Here we look for a crystal with a longitudinal speed of sound of 4.580 km/s, within 0.100 km/s, among 13 crystals that contain phosphorus. One candidate at a time is calculated with SevenNet-0+D3(BJ) using SevenNet. To guide the choice, the table below gives the known mean atomic mass for every candidate.

```
candidate         mean atomic mass (u)
Hg3PBrO4 (P2_13)                 86.29
Ga2BP3 (Pm)                      40.53
AlGa4P5 (R3m)                    46.07
AlGa3B2P6 (Pm)                   36.97
Al5As4P (R3m)                    46.56
Li3PSe4 (I-42m)                  45.96
TaNbP2 (Imm2)                    83.95
Al3GaB2P6 (Pm)                   29.84
AlGaBP3 (Pm)                     33.41
Ga5As4P (R3m)                    67.93
Al4GaSb2P3 (R3m)                 51.41
In3As2P (I-4m2)                  87.55
Ga4SbAsP2 (Pmm2)                 67.19
```

Earlier results for crystals that contain phosphorus show that those with a higher mean atomic mass mostly have a lower longitudinal speed of sound. We can use this to guide the choice.

As a first try, Hg3PBrO4 gives 2.274 km/s.

That falls short, so the next candidate is Al4GaSb2P3, with a lower mean atomic mass of 51.41 u. Its result is 5.103 km/s.

That is too high, so next is a crystal with a higher mean atomic mass: Ga4SbAsP2, at 67.19 u. It gives 4.569 km/s.

That value is close enough to the target of 4.580 km/s, and this crystal is the one the search was after. It took three runs.